A target maximum gap near the Fermi level among molybdenum-doped crystals

Among 12 molybdenum-doped crystals, which has a maximum gap near the Fermi level of 2.34 eV? We accept a deviation of 0.07 eV. The maximum gap near the Fermi level comes from r2SCAN calculations in the unnamed plane-wave code, one candidate at a time.

We already know the distances to the site's neighbours from earlier calculations. They are:

```
candidate  crystal structure                      defect  mean distance to neighbours (Å)
MgTe                wurtzite  Mo-doped, cell of 48 atoms                            2.811
ZnSnP2                 I-42d  Mo-doped, cell of 40 atoms                            2.376
Nb2Cu3O8                 P-1  Mo-doped, cell of 26 atoms                            1.963
ScTaO4                  P2/c  Mo-doped, cell of 24 atoms                            1.986
In2O3                   R-3c  Mo-doped, cell of 40 atoms                            2.135
PbTe               rock salt  Mo-doped, cell of 32 atoms                            2.995
SnS2                   Fd-3m  Mo-doped, cell of 48 atoms                            2.470
Si                      Cmcm  Mo-doped, cell of 36 atoms                            2.450
ZrO2                  P2_1/c  Mo-doped, cell of 24 atoms                            2.114
NbGaO4                  P2/c  Mo-doped, cell of 48 atoms                            1.979
CdSiP2                 I-42d  Mo-doped, cell of 40 atoms                            2.365
YTaO4                   P2/c  Mo-doped, cell of 24 atoms                            2.014
```

In molybdenum-doped crystals, a larger distance to the site's neighbours tends to come with a smaller maximum gap near the Fermi level. Earlier results show this, and it steers the next pick.

The first calculation, for Mo-doped ZrO2, gives a maximum gap near the Fermi level of 1.72 eV.

The value is too low. Next comes Mo-doped NbGaO4, whose distance to the site's neighbours is smaller, at 1.979 Å. It gives 2.31 eV.

This is the crystal we looked for.